**Search over pressure for the band gap of WMoS4 (P-6m2)**

The question is which pressure brings the band gap of WMoS4 (P-6m2) to 0.62 eV, within 0.02 eV. It is answered with PBE in FLEUR. Structure relaxation was done with PBE+D3(BJ) prior to the calculations listed here. Values are available at 0, 1.5, 3 and 6 GPa. Other settings have no entries.

First run: at 1.5 GPa, 0.70 eV. The result is above the target. A second run at 0 GPa shows the direction. It gives 0.80 eV. A straight line through the last two runs reaches the target at about 2.7 GPa. The nearest available setting is 3 GPa. It gives 0.61 eV. This is within the tolerance. The search ends here.